### Screening crystals of space group C2 for a specified volume per atom

To find which of 10 crystals of space group C2 reaches a volume per atom of 29.4 Å³ within 0.6 Å³, the volume per atom is calculated for one candidate after another with PET-MAD-S 1.6 in UPET 0.3.1.

For all candidates, the mean atomic mass is known beforehand:

| candidate | mean atomic mass (u) |
|---|---|
| Ge3SnF8 | 40.7 |
| GaIn2Sb2As | 103.0 |
| AlCuAs2P2 | 50.4 |
| Ti2Si3Ge | 42.1 |
| Ga2Cu2Te3S | 85.2 |
| Ga5As2P3 | 59.1 |
| Cd2Ge2Sb3P | 95.8 |
| TaNb3Ge2Se2 | 95.4 |
| CuAsN2 | 41.6 |
| ZnCdBi4Se8 | 117.5 |

For crystals of space group C2, previous results link a higher mean atomic mass to a larger volume per atom in most cases, which informs the next choice. The search starts with Ti2Si3Ge, which gives 14.3 Å³. The result falls short of the target. Next is a crystal with a higher mean atomic mass, ZnCdBi4Se8 (117.5 u), which gives 29.0 Å³. This is the crystal sought, and the search ends.